## Matching a target maximum gap near the Fermi level within point defects in crystals that contain aluminium

To find a maximum gap near the Fermi level of 0.5 eV within 0.1 eV among 12 point defects in crystals that contain aluminium, candidates are calculated one at a time with PBE in VASP 6.6.1. Previously calculated distances to the site's neighbours of the candidates are given in the table below.

```
candidate	crystal structure	defect	mean distance to neighbours (Å)
Y2Sc2AlN5	Cm	10% Pb	2.488
LaYAl2O6	R32	Lu-doped, cell of 40 atoms	2.238
Al3GaO6	R3	Cd-doped, cell of 40 atoms	2.216
Al5GaP6	C222	20% Si	2.307
Y3Sc2Al2N7	R3m	O-doped, cell of 42 atoms	2.322
Al5GaN6	Cm	16.7% C	1.992
GaAlN2	Cm	O-doped, cell of 36 atoms	2.015
Al3GaB2P6	Cm	Ge-doped, cell of 36 atoms	2.338
Sc2Al2InN5	R-3m	Ga-doped, cell of 40 atoms	2.158
Al2In2SbAs2P	Pm	12.5% Si	2.556
AlAgO2	R-3m	Mg-doped, cell of 28 atoms	2.069
AlSb	zinc blende	P-doped, cell of 32 atoms	2.451
```

For point defects in crystals that contain aluminium, earlier results indicate that the maximum gap near the Fermi level is mostly smaller where the distance to the site's neighbours is larger. This guides the choice.

We start with O-doped GaAlN2, whose maximum gap near the Fermi level comes out as 2.4 eV.

A larger distance to the site's neighbours should lower the result, so Al5GaP6 with 20% Si (2.307 Å) is calculated next, giving 1.4 eV.

This is too high, so a crystal with a larger distance to the site's neighbours follows: Y2Sc2AlN5 with 10% Pb (2.488 Å), which gives 0.5 eV.

This is the crystal sought, and the search ends.